To find the biaxial strain in the (0001) plane at which Ga2Ge2Te5 (P-3m1) has a volume per atom of 27.539 Å³ (within 0.050 Å³), I ran a series of rev-vdW-DF2 calculations with VASP. Only -2.4, -1.2, 0, +1.2 and +2.4 % are available as settings for the runs.

Starting at 0 %, the calculation yields 27.159 Å³. Because stretching a crystal usually gives it more volume, a result that is too low points toward +2.4 %. Running that setting gives 27.535 Å³. The result is within the tolerance, which ends the search after two runs.